Which of 13 films that contain aluminium has an electron affinity of 4.883 eV, to within 0.070 eV? The electron affinity is calculated with PBE in Quantum ESPRESSO 7.5, one candidate at a time. From earlier calculations, the candidates have the following values of band gap.

```
candidate           crystal structure                     film  band gap (eV)
AlGa4As5(11-20)                   R3m                    8.1 Å           1.08
AlInO3(010)                        Cc                    6.1 Å           2.03
InAlN2(11-20)                     R3m                    5.0 Å           0.46
Sc2AlInN4(11-20)                 P3m1                    5.2 Å           1.18
Sc2AlN3(001)                     Immm                   13.9 Å           0.70
Al2GaB3P3N3(10-10)               P31m                    9.6 Å           1.57
Al2GaSbAs2(010)                     –  12 Å, Sb at the surface           0.58
AlGaAsN(11-20)                    R3m                    3.5 Å           2.16
Al2O3(0001)                      R-3c                    8.7 Å           4.67
Al3Ga2As5(11-20)                  R3m                    8.1 Å           1.10
AlGa3Sb2As2(11-20)               P3m1                    6.3 Å           0.50
Al3Ga2As2P3(11-20)                R3m                    4.0 Å           1.97
AlGa2As2P(11-20)                 P3m1                    6.0 Å           0.41
```

Among films that contain aluminium, a larger band gap has mostly gone with a smaller electron affinity in earlier results. The search uses this as a guide, within films that contain aluminium. For Al2GaSbAs2(010), the first candidate, the electron affinity is 3.987 eV. Too low. The next candidate should have a smaller band gap, so InAlN2(11-20) (0.46 eV) is tried. It gives 4.422 eV. Since the value is too low, AlGa2As2P(11-20) is chosen for its smaller band gap of 0.41 eV. Its result is 4.840 eV. The crystal matches the target of 4.883 eV, so no further crystals need checking.